Finding the strain along [111] under uniaxial stress that gives TaCu3Se4 (P-43m) a chosen volume per atom

At which strain along [111] under uniaxial stress does the volume per atom of TaCu3Se4 (P-43m) reach 23.536 Å³, to within 0.010 Å³? Calculations with optB88-vdW in CP2K 2026.2 are used to find out. Only the settings 0, +0.8, +1.6 and +2.4 % are available for calculation.

The first run, at 0 %, gives 23.289 Å³. The current value is too low. It is known that stretching a crystal usually gives it more volume, so the appropriate next step is +0.8 %, for which the value is 23.368 Å³. Drawing a straight line through the last two results, we expect the target at about +2.50 %. The nearest setting we can use is +2.4 %. It gives 23.542 Å³. This is within the tolerance of the target, and the search is complete.

The table below lists every run described above, in the order in which it was carried out.

```
strain (%)  volume per atom (Å³)
0                         23.289
0.8                       23.368
2.4                       23.542
```